Selecting from crystals that contain aluminium by band gap

The task is to find, among 9 crystals that contain aluminium, a crystal whose band gap is 0.49 eV, within 0.08 eV. Each candidate is calculated in turn with LDA as implemented in CP2K 2026.2. The geometries were taken from a preceding relaxation with PBE. The following table gives the mean atomic mass, which is known for all candidates.

```
candidate	mean atomic mass (u)
ScAl2GaN4 (P4mm)	28
MgCr6Al2GaAs3 (P-6m2)	53
AlNi (CsCl type)	43
KAlMo2O8 (P-3m1)	32
AlGaIn2P4 (P3m1)	56
AlFe2Co3 (P-3m1)	53
ScAlIn2O6 (Cm)	40
AlCo2Ag2P (P3m1)	65
Al5SbAs3P (R3m)	51
```

For crystals that contain aluminium, earlier results indicate that the band gap is mostly smaller when the mean atomic mass is higher. The search makes use of this.

We start with ScAlIn2O6, which gives 2.04 eV. Since the result is too high, the next candidate should have a higher mean atomic mass. We choose MgCr6Al2GaAs3, with 53 u, and obtain 0.00 eV. The last two results define a straight line that reaches the target at a mean atomic mass of about 50 u. The nearest candidate still available is Al5SbAs3P, with 51 u, and its result is 0.49 eV. This crystal matches the target of 0.49 eV within the tolerance and is the one that was looked for.